## Finding the share of In replaced by Al that gives Ga3InSe4 (P3m1) a target density

Target: a density of 5.119 g/cm³ ± 0.030 g/cm³ for Ga3InSe4 (P3m1). The setting varied is share of In replaced by Al, and each run is a PBE+D3(BJ) calculation in GPAW. The available settings are limited to 0, 33.3, 66.7 and 100 %.

The first run, at 33.3 %, gives 4.967 g/cm³.
Being too low, the first result leaves the direction open. A second run at 100 % returns 4.625 g/cm³.
The last two runs, joined by a straight line, point to about 4 %. Taking the nearest available setting, 0 %, gives 5.132 g/cm³.
This meets the target within the tolerance, and the search finished after three runs.